Calculations with SCC-DFTB in DFTB+ are used to determine the strain along [010] under uniaxial stress at which Si (Cmcm) attains a mean nearest-neighbour distance of 2.317 Å, to within 0.002 Å. The search is confined to the settings -3.6, -2.4, -1.2 and 0 %, since these are the only ones at which a run can be made.

The first run, at −1.2 %, gives 2.338 Å. It is known that stretching a crystal usually moves its atoms apart. With the current value too high, this fixes the side on which the search must continue, and the run with −3.6 % returned 2.316 Å.

That is close enough to 2.317 Å, so no further run is needed. If one interpolates between the runs, the value of exactly 2.317 Å corresponds to about −3.49 %.